**Matching a desired mean nearest-neighbour distance within a set of crystals of space group Cmmm**

Among 12 crystals of space group Cmmm, I looked for one with a mean nearest-neighbour distance of 2.5546 Å within 0.0400 Å, calculating the mean nearest-neighbour distance with r2SCAN+rVV10 in VASP for one candidate at a time. The following table lists the mean atomic mass, already known for every candidate.

| candidate | mean atomic mass (u) |
|---|---|
| Sc3InN4 | 38.2 |
| ZrSnO4 | 45.7 |
| AgW3 | 164.8 |
| MgBeC4 | 13.6 |
| TaSi | 104.5 |
| Sc2GaInN4 | 41.3 |
| BaSrHf2O6 | 67.8 |
| AlAuH4 | 38.0 |
| GaAuH4 | 45.1 |
| AlW | 105.4 |
| HfTa2NbC4 | 85.2 |
| Mg3ZnO4 | 25.3 |

For crystals of space group Cmmm, previous results indicate that the mean nearest-neighbour distance is mostly larger when the mean atomic mass is higher. This guided my selection.

My first calculation was for Sc2GaInN4, giving 2.1979 Å. Since the result is below the target, the next candidate was HfTa2NbC4, with a higher mean atomic mass of 85.2 u. This gave 2.2429 Å. With the result too low, I selected TaSi, which has a higher mean atomic mass of 104.5 u. It yielded 2.5817 Å. This agrees with 2.5546 Å within the tolerance, so no further candidates needed to be examined.